Which of the sheets that contain tin has the wanted electron affinity

The target is an electron affinity of 2.7 eV, within 0.1 eV. There are 10 sheets that contain tin to choose from. Each is calculated in turn with HSEsol in VASP 6.6.1. The structures used here were relaxed with PBEsol before these calculations were made. The band gap of every candidate is known from earlier calculations. We list them below.

| candidate | band gap (eV) |
|---|---|
| ZrHfTiSnS8 | 1.4 |
| PtSnSe4 | 1.5 |
| GeSnPBr | 1.2 |
| Hf2SnS6 | 1.8 |
| SnPHO3 | 5.1 |
| GeSn3TeSe4S3 | 0.9 |
| Ti3SnS8 | 0.4 |
| SiSnSe2S2 | 1.2 |
| Hf4PtSnS12 | 2.1 |
| Zr2TiSnS8 | 1.4 |

We choose candidates using a trend in earlier results for sheets that contain tin. In these, the electron affinity is mostly smaller when the band gap is larger.

For ZrHfTiSnS8, the first candidate, the calculated electron affinity is 5.5 eV.

The result is above the target. The next choice is SnPHO3, with a larger band gap of 5.1 eV. It gives 1.7 eV.

The value falls short of the target. Hf4PtSnS12, whose band gap is smaller at 2.1 eV, is calculated next. It gives 4.8 eV.

The search ends without a match. From the results so far and the search rule, the wanted crystal should have a band gap between 2.1 eV and 5.1 eV. No untried candidate lies in that range. The closest result was that of SnPHO3, at 1.7 eV.